## Screening films with (0001) faces for a target surface energy

MEAM calculations in LAMMPS 22 Jul 2025, one candidate at a time, seek a surface energy of 1.356 J/m² (within 0.090 J/m²) among 11 films with (0001) faces. The mean nearest-neighbour distance of each candidate is known from earlier calculations:

| candidate | crystal structure | film | mean nearest-neighbour distance (Å) |
|---|---|---|---|
| Li(0001) | hcp | 10.0 Å | 3.016 |
| Fe4CoNi2(0001) | R-3m | 5.7 Å | 2.381 |
| Ir(0001) | hcp | 11.1 Å | 2.711 |
| MnFe2(0001) | CdI2 type | 9.7 Å | 2.421 |
| Fe4Co(0001) | R-3m | 12.3 Å | 2.417 |
| Ag(0001) | P6_3/mmc | 16.3 Å | 2.855 |
| Cu(0001) | hcp | 4.1 Å | 2.471 |
| Pb(0001) | hcp | 8.9 Å | 3.434 |
| TiNi3(0001) | P6_3/mmc | 18.5 Å | 2.510 |
| Pd(0001) | hcp | 9.3 Å | 2.741 |
| CoNi2(0001) | CdI2 type | 6.0 Å | 2.454 |

In earlier results for films with (0001) faces, the surface energy is mostly lower where the mean nearest-neighbour distance is larger. Candidates are chosen accordingly.

The first candidate is Fe4CoNi2(0001), with a surface energy of 2.291 J/m². Too high. Next is Ir(0001), whose mean nearest-neighbour distance is larger at 2.711 Å, giving 2.751 J/m². The result for Ir(0001) goes the wrong way, showing that mean nearest-neighbour distance is not all that counts. The search continues. Since the value is too high, the search moves to a larger mean nearest-neighbour distance: Pb(0001) (3.434 Å), giving 0.356 J/m². A linear estimate from the last two results places the target near a mean nearest-neighbour distance of 3.132 Å. The closest remaining candidate is Li(0001), at 3.016 Å, giving 0.369 J/m². This is too low, so a crystal with a smaller mean nearest-neighbour distance comes next: Pd(0001), with 2.741 Å. It gives 1.385 J/m². This crystal meets the target 1.356 J/m² within the tolerance and ends the search after five runs.